Which of these 15 crystals that contain sulfur has a band gap of 3.202 eV, within 0.080 eV? I calculated the band gap with HSE06@PBE in GPAW 26.7.0, one candidate at a time. I used structures that had already been relaxed with PBEsol. I had the mean atomic mass for every candidate beforehand. Here it is:

```
candidate	structure	mean atomic mass (u)
CdSbS2Br	C2/m	75.64
ZnCd3SeS3	Imm2	72.22
GaInAu2S6	P1	77.08
Cd10TeSe8S	Cm	95.78
CaZn2SeS2	Imm2	52.32
K5AgS3	P-62m	44.39
Cd6Te2Se3S	Cm	99.89
ZrHfS4	Pmmn	66.33
Mg3CdTe2SeS	Pmm2	68.94
ZrP2S6	Fdd2	38.39
Mg3CdS4	P3m1	39.20
Mg2GeS2O2	Cm	31.05
ZnAg2SnS4	I-42m	66.01
AlGaAg2S4	I-4	55.09
RbBiS2	R-3m	89.64
```

The choice follows a trend seen earlier among crystals that contain sulfur, where a higher mean atomic mass mostly goes with a smaller band gap. For CaZn2SeS2, the first one I calculated, the band gap is 2.881 eV. Since the result is below the target, I picked Mg3CdS4, with a lower mean atomic mass of 39.20 u. Its result is 3.160 eV. This crystal fits the target within the tolerance, and I stopped the search after two runs.